Calculations with PBE in GPAW are used to determine the biaxial strain in the (001) plane at which WMoO6 (P4cc) has a minimum direct gap of 0.90 eV, within 0.01 eV. The crystal structures were relaxed beforehand with PBEsol. Calculations are available only at -2.4, -1.6, -0.8 and 0 %, so the question can be answered only for these settings.

Starting at 0 %, the calculation returns 0.83 eV. Because the opening run at the extreme end of the range already produced a value below the target, the search could move in one direction only. At -1.6 % the result was 0.96 eV.

The last two runs, joined by a straight line, point to roughly -0.86 %. Since -0.8 % is the nearest setting available, it is calculated next and gives 0.90 eV. With this value inside the tolerance, no further runs are needed.